On the choice of strain along [100] under uniaxial stress that gives Sr2TiTaO6 (P4/mmm) a desired transverse strain

This section follows a search for the strain along [100] under uniaxial stress that gives Sr2TiTaO6 (P4/mmm) a transverse strain of 0.333 %, within 0.060 %, the transverse strain being calculated with PBE in VASP. At our disposal are runs at the settings -3, -1.5, +1.5 and +3 % and at no others, and it is within this set that the answer has to be found.

The first run, at +1.5 %, gives -0.310 %.

It is known that a crystal that is stretched in one direction usually shrinks across it. With the current value too low, this fixes the side on which the search must continue, and the run with -1.5 % returned 0.328 %.

The run at -1.5 % gives 0.328 %, which lies within the tolerance, so -1.5 % is the answer.